The aim here is to find the pressure at which InSe (R3m) has a band gap of 0.920 eV, give or take 0.020 eV. Each run uses HSE06@PBE in GPAW. For the record, PBE+D3(BJ) was used to relax the crystal structures before these values were calculated. Runs can be done only at 0, 1.5, 3 and 4.5 GPa, and at no other settings.

First up is 3 GPa, giving 1.061 eV. Since the result is above the target and one run cannot show the way, the next run is at 0 GPa. It comes out at 0.850 eV. A straight line through the last two runs reaches the target at about 1.0 GPa. The nearest available setting is 1.5 GPa, which gives 0.930 eV. Close enough to 0.920 eV, so no further runs are needed.

For reference, the runs described so far are collected below in the order in which they were made.

| pressure (GPa) | band gap (eV) |
|---|---|
| 3 | 1.061 |
| 0 | 0.850 |
| 1.5 | 0.930 |